Selection by effective electron mass among crystals of four elements

Target for this search: an effective electron mass of 0.613 mₑ, within 0.040 mₑ, among 9 crystals of four elements. The candidates are calculated one by one with vdW-DF-C09 in SIESTA. The geometries were not relaxed in these calculations but taken from an earlier relaxation with PBEsol. The band gap of each candidate is known from earlier calculations and is listed below.

```
candidate   structure  band gap (eV)
Al2GaIn3N6       P3m1            0.7
Mg2GeSe2O2         Cm            0.6
Li3InH8N4         I-4            1.3
Zn2CdHgTe4        R3m            0.4
LuTa4AgO12        P-1            2.4
SrCaSn2O6       I-42m            1.9
Ta2Zn3CdN6         C2            1.5
ScAl3In2N6       P3m1            0.9
ZrSnPb2O6       Fm-3m            2.5
```

In earlier work on crystals of four elements, crystals with a larger band gap have mostly shown a larger effective electron mass. The next candidate is chosen with this in mind.

1. For LuTa4AgO12, the first candidate, the calculation gave 1.453 mₑ.
2. As the value is too high, the search moved to a smaller band gap, choosing ScAl3In2N6 (0.9 eV). The calculation gave 0.227 mₑ.
3. The straight line through the two latest results met the target at a band gap of about 1.4 eV, and Li3InH8N4, at 1.3 eV, was the nearest candidate left. It gave 1.133 mₑ.

After three runs, no crystal meeting the condition has been found. The results and the search rule together place the band gap of the wanted crystal between 0.9 eV and 1.3 eV, a range that no remaining candidate occupies. Nearest to the target of 0.613 mₑ was ScAl3In2N6, with 0.227 mₑ.